The task: find one of 11 crystals of space group Cm that contain oxygen whose minimum direct gap is 2.70 eV, within 0.10 eV. We calculate candidates one by one with mBJ in VASP. The crystal structures come from an earlier relaxation with r2SCAN. The mean atomic mass needs no new calculation. The table shows it for each candidate.

| candidate | mean atomic mass (u) |
|---|---|
| Mg2TiSiO6 | 22.06 |
| La2SiGeO7 | 44.59 |
| Sc2Cd3SnO8 | 48.13 |
| Al3InO6 | 29.18 |
| NbVO5 | 31.98 |
| Hf2GeSnO8 | 56.36 |
| CrW3O12 | 49.72 |
| Sc2SiGeO7 | 27.51 |
| Zr2HfTiO8 | 44.73 |
| LaY5Al2O12 | 41.47 |
| Y2SiGeO7 | 35.50 |

For crystals of space group Cm that contain oxygen, earlier results link the two properties: when the mean atomic mass is higher, the minimum direct gap is mostly smaller. We choose candidates with this in mind. Sc2SiGeO7 goes first. It gives 5.88 eV. This is too high. So we pick a crystal with a higher mean atomic mass: CrW3O12, with 49.72 u. It gives 1.76 eV. The last two results give a linear estimate: a mean atomic mass of about 44.65 u. We take La2SiGeO7, at 44.59 u, as the nearest remaining candidate. It gives 5.04 eV. A straight line through the last two results puts the target at a mean atomic mass of about 48.25 u. Sc2Cd3SnO8 comes nearest among those left, with 48.13 u. It gives 2.74 eV. This crystal meets the target. No further calculation is needed.